The task is to find the shear strain between [001] and [110] at which NbAs (I4_1md) has a mean nearest-neighbour distance of 2.590 Å, to within 0.001 Å. Each run uses HSE06 in the unnamed code. Runs can only be done at 0, +1.12, +2.25 and +3.38 %. Nothing in between is available.

A first run at 0 % gives a value of 2.607 Å.

With the first run at an extreme setting giving too high a value, there was only one way to go, and +2.25 % was run next, giving 2.594 Å.

The linear estimate from the last two runs puts the target near +2.9 %. We run at +3.38 %, the closest setting, and obtain 2.589 Å.

That is close enough to the target of 2.590 Å, so the search stops here after three runs.

Below, the runs discussed above are listed in the sequence in which they were performed.

```
strain (%)  mean nearest-neighbour distance (Å)
0                                         2.607
2.25                                      2.594
3.38                                      2.589
```